The aim is to find the pressure at which Co3IrMo4 (Pmm2) has a density of 11.68 g/cm³ (tolerance 0.01 g/cm³). Calculations were run with PET-OMat-S in UPET 0.3.1. The available settings are limited to 0, 2, 4 and 6 GPa.

The search begins at 0 GPa, which yields 11.58 g/cm³. The current value is too low, and pressure raises the density. The search therefore continued with 4 GPa, which produced 11.76 g/cm³. Drawing a straight line through the last two results puts the target near 2.2 GPa. At 2 GPa, the nearest setting available, the value is 11.67 g/cm³. The value is accepted, being within the tolerance, and the search ends.

Below is a complete list of the runs described in this section, in chronological order.

```
pressure (GPa)  density (g/cm³)
0                         11.58
4                         11.76
2                         11.67
```